Steering the volume per atom of SiGe5Sn2 (P3m1) with the biaxial strain in the (0001) plane

The goal is to find the biaxial strain in the (0001) plane at which the volume per atom of SiGe5Sn2 (P3m1) comes to 25.76 Å³, give or take 0.04 Å³. The tool for this is SevenNet-l3i5, run in SevenNet 0.13.0. Runs were possible at a fixed set of values, namely -2.4, -1.6, -0.8 and 0 %.

At 0 %, the first calculation yields 26.24 Å³. So far the value is too high. Physics tells us that stretching a crystal usually gives it more volume. That points the search toward -1.6 %. The run there gives 25.74 Å³. That is within the tolerance, so the search ends here.